## Screening of crystals that contain gold for a target maximum zone-centre phonon frequency without LO shift

Among 11 crystals that contain gold, a crystal with a maximum zone-centre phonon frequency without LO shift of 206 cm⁻¹ within 5 cm⁻¹ is sought. The candidates are calculated one after another with PBE in SIESTA.

The mean atomic mass is already known for each candidate and is listed in the following table.

| candidate | mean atomic mass (u) |
|---|---|
| BaAu2S2 (I4/mmm) | 119.1 |
| Au2BrCl (P4/mmm) | 127.3 |
| YAlAu (half-Heusler) | 104.3 |
| CuAu3 (Cu3Au type) | 163.6 |
| LuYAu2Bi4 (P4mm) | 186.7 |
| TiAu2 (I4/mmm) | 147.3 |
| La2ZnAu (P4/mmm) | 135.0 |
| In4CuAu (I422) | 120.0 |
| La2AgAu4Sn (R-3m) | 161.5 |
| Al2Au (antifluorite) | 83.6 |
| CoAuSe2 (R3m) | 103.5 |

In earlier results for crystals that contain gold, crystals with a higher mean atomic mass were mostly found to have a lower maximum zone-centre phonon frequency without LO shift, and this was taken into account in choosing the next candidate.

The first candidate is CoAuSe2, for which a maximum zone-centre phonon frequency without LO shift of 293 cm⁻¹ is obtained. This result is too high, so a crystal with a higher mean atomic mass is taken next: La2AgAu4Sn, with a mean atomic mass of 161.5 u. It gives 133 cm⁻¹. A straight line through the last two results places the target at a mean atomic mass of about 135.0 u. Of the remaining candidates, La2ZnAu comes nearest (135.0 u) and gives 135 cm⁻¹. This result is too low, so a crystal with a lower mean atomic mass is taken next: YAlAu, with a mean atomic mass of 104.3 u. It gives 205 cm⁻¹. The target of 206 cm⁻¹ is reached within the tolerance, and the search was completed after four runs with this crystal.